## The mean nearest-neighbour distance of crystals that contain scandium: a targeted search

The question addressed here is which of 16 crystals that contain scandium reaches a mean nearest-neighbour distance of 2.6757 Å, allowing a deviation of 0.0300 Å. Candidates were calculated singly with PET-OMAD-S+D3(BJ) in UPET. The mean atomic mass is available for all candidates and is tabulated here.

| candidate | structure | mean atomic mass (u) |
|---|---|---|
| YSc6N7 | R-3m | 32.62 |
| Y2ScAlN4 | P2/m | 38.22 |
| YScSi2O7 | C2 | 27.46 |
| Sc2GeTe2Se2 | Imm2 | 82.24 |
| YSc2GaN4 | R3m | 38.07 |
| Sc2Al3BN6 | Cm | 22.14 |
| ScInBN3 | Cm | 35.43 |
| Sc2AlN3 | Immm | 26.49 |
| Y3ScAl6In2N12 | P31m | 36.30 |
| Sc6GaN7 | R-3m | 31.25 |
| YSc2AlN4 | Cccm | 32.73 |
| ScNiSb | half-Heusler | 75.14 |
| YSc2InN4 | P4mm | 43.71 |
| Sc2Al3GaN6 | Amm2 | 27.05 |
| ScAl4GaN6 | Cm | 25.55 |
| Y2Sc4GaInN8 | Pm | 40.89 |

The selection is guided by earlier results for crystals that contain scandium: in these, a higher mean atomic mass mostly goes with a larger mean nearest-neighbour distance.

Starting with ScNiSb, the result is 2.5789 Å. The next candidate is Sc2GeTe2Se2, selected for its higher mean atomic mass of 82.24 u, since the previous value was too low. Its result is 2.6682 Å. This is the crystal that was looked for, and the search concludes after two runs.